### Adjusting strain along [001] under uniaxial stress to reach a target minimum direct gap in LiCl (rock salt)

Target for this search: a minimum direct gap of 7.88 eV for LiCl (rock salt), within 0.01 eV, set by choosing the strain along [001] under uniaxial stress. The runs are done with HSE06@PBE in GPAW. All structures come from an earlier relaxation with PBEsol. The available settings are -1.6, -0.8, 0, +0.8 and +1.6 %, and runs at settings in between are not possible.

Starting at +0.8 %, the calculation gives 7.83 eV. Next comes 0 %, because the value is too low and one run alone does not tell which way to go. This gives 7.88 eV. The search is complete after two runs, since the value meets the tolerance.